## Finding the share of Ge replaced by Si that gives Li9Ge4 (P6_3/mmc) a chosen volume per atom

This example asks at which share of Ge replaced by Si the volume per atom of Li9Ge4 (P6_3/mmc) equals 15.66 Å³, to within 0.04 Å³. We answer it by calculations in UPET 0.3.1 with PET-OMat-S. Calculations are available only at the following settings: 0, 37.5, 62.5, 87.5 and 100 %.

The search begins at 100 %, where the result is 14.88 Å³. Since the first run already sat at one end of the range of settings and its value was too low, the remaining candidates all lie on one side of it. Of these, 87.5 % comes next, and it gives 14.96 Å³. The last step went the right way but not far enough, so the next run is at 37.5 %, further on. It gives 15.33 Å³. The change was in the right direction but not large enough. So we move further, to 0 %, which gives 15.66 Å³. This is within the tolerance of the target, so the search ends here.